### Search over pressure for a given volume per atom of HgSiO3 (C2/m)

This part of the data set records a search for the pressure that brings the volume per atom of HgSiO3 (C2/m) to 11.37 Å³, to within 0.04 Å³, using calculations with PBE in SIESTA. Because runs are possible only at 0, 2, 4 and 6 GPa, any setting outside this list lies beyond what the data set can address.

The initial run is made at 0 GPa and gives 11.93 Å³. The value so far was too high, and since pressure lowers the volume per atom, the search moved to 2 GPa, which gave 11.62 Å³. According to a linear estimate based on the last two runs, the target is reached at about 3.6 GPa. The nearest available setting is 4 GPa, where the result is 11.38 Å³. With this the search was complete, since the result is within the tolerance.